### Finding the biaxial strain in its plane that gives GaSe (single layer) the wanted maximum zone-centre phonon frequency without LO shift

This page tracks a search: what biaxial strain in its plane brings the maximum zone-centre phonon frequency without LO shift of GaSe (single layer) to 288.44 cm⁻¹, to within 0.50 cm⁻¹? The calculations use PET-OMat-S in UPET. We can run the calculations only at 0, +0.75, +1.5 and +2.25 %.

We begin with 0 %, which gives 291.59 cm⁻¹. Our first run sits at an extreme setting, and its value comes out too high. Only settings on one side remain, so we try +1.5 % next, which gives 285.54 cm⁻¹. From the last two runs, a linear estimate gives about +0.78 %. The nearest setting we can use is +0.75 %, and it gives 288.32 cm⁻¹. That is within the tolerance, so no further runs are needed.